I looked for the share of Zr replaced by Al that brings the density of ZrB2 (P6/mmm) to 5.236 g/cm³, within 0.200 g/cm³, using LDA in ABINIT 10.8.3 and trying one setting after another. Runs are possible only at 0, 33.3, 66.7 and 100 %, so that is the set of settings to choose from.

I started at 0 % and got 6.314 g/cm³. Since the starting run sat at the extreme end of the range and its result was already too high, the search could only move the other way. I tried 66.7 % next and got 4.311 g/cm³. On a straight line through the previous two points the target falls at about 36 %. Taking the nearest setting, 33.3 %, gave 5.358 g/cm³. Since this lies within the tolerance, the search was complete after three runs.